The search looks for the share of S replaced by Se that brings the volume per atom of S (P3_121) to 23.88 Å³ within 0.07 Å³, using rev-vdW-DF2 calculations in VASP. The available settings are 0, 33.3, 66.7 and 100 %. Runs at other settings are not possible.

A first run at 33.3 % yields 24.03 Å³. The value is too high. With only one run the direction is unknown, so the next run probes 100 % and gives 25.21 Å³. Since the last step led away from the target, the search turns to 0 %, which gives 23.85 Å³. This is within the tolerance, so the search ends. Interpolation between the runs puts an exact 23.88 Å³ at about 5.5 %.

Each run from this workflow appears below, in the sequence in which it was made.

```
share replaced (%)  volume per atom (Å³)
33.3                               24.03
100                                25.21
0                                  23.85
```